### Finding the biaxial strain in the (001) plane that gives CaCuO2 (P4/mmm) the wanted mean nearest-neighbour distance

The task here is to find the biaxial strain in the (001) plane at which CaCuO2 (P4/mmm) has a mean nearest-neighbour distance of 2.051 Å, allowing 0.003 Å either way. The calculations use LDA in GPAW 26.7.0. For this question, I am limited to 0, +1.2, +2.4 and +3.6 %.

The first run, at 0 %, gives 2.031 Å. My result is too low at this point. Since stretching a crystal usually moves its atoms apart, the next setting should be +2.4 %. It gives 2.072 Å. From the last two runs, a straight line suggests about +1.2 %. I take +1.2 %, the nearest available setting, which gives 2.051 Å. The result is close enough to the target, so I end the search after three runs.